**Screening crystals that contain tin by minimum direct gap**

Candidates: 12 crystals that contain tin. Target minimum direct gap: 0.37 eV, within 0.06 eV. Method: LDA in PySCF 2.15.1, one candidate at a time. Structure relaxation used a different method: PBEsol.

Each candidate's mean atomic mass is listed below. No calculation is needed for it.

\begin{tabular}{lr}
\hline
candidate & mean atomic mass (u) \\
\hline
HfSn3O8 (Pmmm) & 55 \\
TiNiSn (half-Heusler) & 75 \\
SnC (wurtzite) & 65 \\
Ge3Sn3N8 (R3) & 49 \\
K2SnCl6 (Fm-3m) & 46 \\
CsSnBr3 (cubic perovskite) & 98 \\
MoSn2 (P6\_222) & 111 \\
SnO2 (P3\_221) & 50 \\
SiSn (zinc blende) & 73 \\
BaSnO3 (cubic perovskite) & 61 \\
BaSnCO (P3m1) & 71 \\
SnPb4Te4Se (R3m) & 154 \\
\hline
\end{tabular}

Earlier results cover crystals that contain tin. In these, the minimum direct gap is mostly smaller where the mean atomic mass is higher. The search uses this as a guide.

The first candidate is Ge3Sn3N8. Its minimum direct gap comes out at 0.85 eV.

The result is too high. Next is SiSn, with a higher mean atomic mass (73 u). It gives 0.74 eV.

A straight line through the last two results puts the target at a mean atomic mass of about 154 u. Of the remaining candidates, SnPb4Te4Se comes nearest, at 154 u. It gives 0.38 eV.

The result matches 0.37 eV. This crystal is the answer.